**Searching crystals of space group R-3m for a crystal with a wanted volume per atom**

Using VASP with BEEF-vdW, we calculate the volume per atom of 10 crystals of space group R-3m, one at a time, until one reaches 18.692 Å³ within 0.600 Å³.

The mean atomic mass is already known for each candidate and is listed below.

```
candidate  mean atomic mass (u)
Bi                          209
CaPd4O8                      46
ScAuSe2                     100
ZnCN2                        26
MgSn3C4N8                    34
TiS2                         37
Zr2AlB6                      30
ZnCdC2N4                     32
CaZrN2                       40
MgZn3C4N8                    24
```

For crystals of space group R-3m, earlier results suggest that the volume per atom is mostly larger where the mean atomic mass is higher, and the search follows this trend.

We start with Zr2AlB6, which gives 9.810 Å³. The value is too low, and ScAuSe2, having a higher mean atomic mass of 100 u, is therefore examined. It gives 27.218 Å³. A linear estimate from the last two points suggests a mean atomic mass near 66 u. Of those left, CaPd4O8, at 46 u, comes closest and yields 14.687 Å³. After three runs, the search ends without a match. The results so far, together with the rule guiding the search, place the wanted mean atomic mass between 46 u and 100 u, but none of the untried candidates falls in that range. The closest result was that of CaPd4O8, at 14.687 Å³.